**Matching a given surface energy among films that contain gallium**

The aim is to find which of 13 films that contain gallium has a surface energy of 0.458 J/m², within 0.050 J/m². The surface energy is calculated for one candidate at a time with SevenNet-0 in SevenNet 0.13.0. For each candidate, the mean nearest-neighbour distance has been determined in earlier calculations:

```
candidate          crystal structure    film  mean nearest-neighbour distance (Å)
GaSb(11-20)                 wurtzite   6.6 Å                               2.6584
AlGaSbP(11-20)                   R3m   4.1 Å                               2.4167
Al5GaAs6(100)                   C2/m  20.0 Å                               2.5753
YAlGaN3(100)                    P2_1   5.1 Å                               1.9079
Ga5Sb4As(100)                   Imm2   4.3 Å                               2.5644
GaCuS2(11-20)                   P3m1   7.5 Å                               2.2534
Al4GaN5(100)                    C2/m  12.6 Å                               1.9495
GaP(110)                 zinc blende   5.8 Å                               2.3461
GaBN2(11-20)                    P3m1   4.3 Å                               1.5942
AgGaS2(110)                    I-42d   4.0 Å                               2.2870
GaAs(10-10)                 wurtzite   7.0 Å                               2.4359
Ga2O3(0001)                     R-3c   6.7 Å                               1.8830
Ga2InSb2As(11-20)               P3m1   8.6 Å                               2.5922
```

For films that contain gallium, a larger mean nearest-neighbour distance has in earlier results usually been accompanied by a lower surface energy. The next candidate was selected accordingly.

Ga5Sb4As(100) is calculated first and gives 0.301 J/m². Since the result is too low, GaAs(10-10) is chosen next for its smaller mean nearest-neighbour distance of 2.4359 Å. Its calculated value is 0.464 J/m². Its value lies within the tolerance, and it is thus the crystal sought.